Which of 12 crystals of space group R-3m has a maximum zone-centre phonon frequency without LO shift of 338 cm⁻¹, within 10 cm⁻¹? Candidates were calculated one after another with PBE+D3(BJ) in VASP 6.6.1.

The volume per atom of each candidate, known from earlier calculations, is listed in the following table.

```
candidate  volume per atom (Å³)
As                        20.99
NbO2                      11.75
Bi2Te2S                   30.61
In2Se3                    24.95
TaTe2                     25.86
ZnBr2                     25.17
HgBr2                     30.00
As2S3                     19.80
ZnCl2                     21.25
LiAsBr4                   24.00
HgPbI4                    38.76
TaS2                      18.76
```

For crystals of space group R-3m, earlier results indicate that the maximum zone-centre phonon frequency without LO shift is mostly lower where the volume per atom is larger. This served as a guide in the search.

Starting with ZnCl2, we obtain a maximum zone-centre phonon frequency without LO shift of 253 cm⁻¹. Next, TaS2 was chosen for its smaller volume per atom of 18.76 Å³, since the previous value was too low. It yields 379 cm⁻¹. Assuming a linear relation between the last two points, the target corresponds to a volume per atom of roughly 19.57 Å³. Among the candidates left, As2S3 is closest at 19.80 Å³, and it yields 342 cm⁻¹. This crystal is therefore the one sought, and the search ended after three runs.